### Target density for IrRu6 (P-3m1): search over biaxial strain in the (10-10) plane

The aim is to find the biaxial strain in the (10-10) plane at which the density of IrRu6 (P-3m1) reaches 13.406 g/cm³, within 0.008 g/cm³. This is determined by calculations with SevenNet-0 in SevenNet. Calculations are available only at the following settings: -0.8, 0, +0.8 and +1.6 %.

A first calculation at +1.6 % gives 13.389 g/cm³. It is known that stretching a crystal usually lowers its density. As the value was too low, the search moved to +0.8 %, and the result was 13.427 g/cm³. The search ends without a match. The settings +0.8 % and +1.6 % are adjacent, and their results bracket the target of 13.406 g/cm³, yet both fall outside the tolerance. The closest result, 13.389 g/cm³, belongs to +1.6 %. A straight line between the two results meets the target at approximately +1.24 %.